In this protocol the pressure is varied until the change in volume per atom of SiGe3 (P-4m2), calculated with Tersoff in LAMMPS 22 Jul 2025, matches −4.583 % within 0.300 %. The setup permits computations at 2, 4, 6 and 8 GPa, and no further settings are included in the series.

Starting at 6 GPa, we obtain −6.250 %.

This value is too low, and since a single run does not show which way to go, a second run is made at 4 GPa. It gives −4.389 %. The result therefore agrees with the target of −4.583 % within the tolerance, and no further runs are needed.